**Locating a target transverse speed of sound within crystals of space group P4/mmm**

Target: transverse speed of sound of 2.436 km/s, tolerance 0.090 km/s. Candidates: 13 crystals of space group P4/mmm. Method: PBEsol. Program: the unnamed code. Calculations are made one candidate at a time.

Each candidate is listed with its mean atomic mass, which does not need to be calculated.

<table>
<tr><th>candidate</th><th>mean atomic mass (u)</th></tr>
<tr><td>Zr4AgAu</td><td>112</td></tr>
<tr><td>CdPbSe2</td><td>119</td></tr>
<tr><td>Na2TaNbO6</td><td>42</td></tr>
<tr><td>CoNiPt4</td><td>150</td></tr>
<tr><td>Mg2ZnCdO4</td><td>36</td></tr>
<tr><td>Y3Zn2Ag</td><td>84</td></tr>
<tr><td>TiAl2Co</td><td>40</td></tr>
<tr><td>In2Co</td><td>96</td></tr>
<tr><td>ZnCdO2</td><td>52</td></tr>
<tr><td>Sc2TaNbRu4</td><td>96</td></tr>
<tr><td>TiAl2Pt</td><td>74</td></tr>
<tr><td>GaNi5As</td><td>63</td></tr>
<tr><td>Ta2PtW</td><td>185</td></tr>
</table>

Selection rule, valid for crystals of space group P4/mmm: a higher mean atomic mass mostly indicates a lower transverse speed of sound, according to earlier results. The search begins with ZnCdO2, which gives 2.673 km/s. The value is too high. GaNi5As, with its higher mean atomic mass of 63 u, is calculated next and yields 3.114 km/s. The value for GaNi5As deviates from the trend expected from its mean atomic mass. Factors other than mean atomic mass evidently contribute. The search goes on. To lower the result, In2Co is chosen, whose mean atomic mass is higher (96 u). Its value is 2.504 km/s. The result agrees with the target of 2.436 km/s within the tolerance. This crystal is therefore the one sought, found after three runs.